The aim is to find the biaxial strain in the (001) plane at which GaIn3P4 (Pmm2) has a density of 4.731 g/cm³, within 0.009 g/cm³. The density is calculated with PBEsol in VASP 6.6.1. Calculations are available only at -1.5, 0, +1.5 and +3 %.

The search begins at 0 %, with a result of 4.660 g/cm³.

So far the value is too low. The next setting, -1.5 %, is chosen on the side indicated by the fact that stretching a crystal usually lowers its density, and it gives 4.728 g/cm³.

With this result inside the tolerance, the search is complete after two runs.